Which of the films that contain molybdenum has the wanted density of states near the Fermi level

Which of these 12 films that contain molybdenum has a density of states near the Fermi level of 0.25 states/eV per atom, within 0.02 states/eV per atom? To find out, we calculate the density of states near the Fermi level candidate by candidate, with PBEsol in GPAW. The table below summarizes the mean nearest-neighbour distance of each candidate, taken from earlier calculations.

```
candidate        crystal structure                     film  mean nearest-neighbour distance (Å)
WMo2(110)                   I4/mmm                    6.7 Å                                2.649
TiTaMo2(010)                     –   9 Å, Ta at the surface                                2.644
TiMo2Si6(001)                 C222                    6.5 Å                                2.509
HfNb2MoC4(010)                C2/m                    6.3 Å                                2.091
MoAs2(100)                    C2/m                   11.9 Å                                2.543
MoB4(110)                     Immm                    7.6 Å                                1.823
TaMo(100)                     Cmmm                    6.4 Å                                2.632
WMoSi4(100)                   Cmmm                    9.1 Å                                2.532
TaNbMoP3(10-10)                  –  10 Å, Mo at the surface                                2.452
WMo3(010)                     Immm                    8.9 Å                                2.646
Mo6C5(110)                    C2/m                    4.4 Å                                2.015
MoSiGe(100)                   Pnma                   12.4 Å                                2.521
```

To choose among the candidates, we use a trend seen in earlier results for films that contain molybdenum: those with a larger mean nearest-neighbour distance mostly show a higher density of states near the Fermi level.

For Mo6C5(110), the first crystal we calculate, the density of states near the Fermi level is 0.80 states/eV per atom. The result is above the target. We therefore choose a candidate with a smaller mean nearest-neighbour distance, namely MoB4(110) at 1.823 Å, and obtain 0.26 states/eV per atom. Since this falls within the tolerance, this crystal is the answer, found after two runs.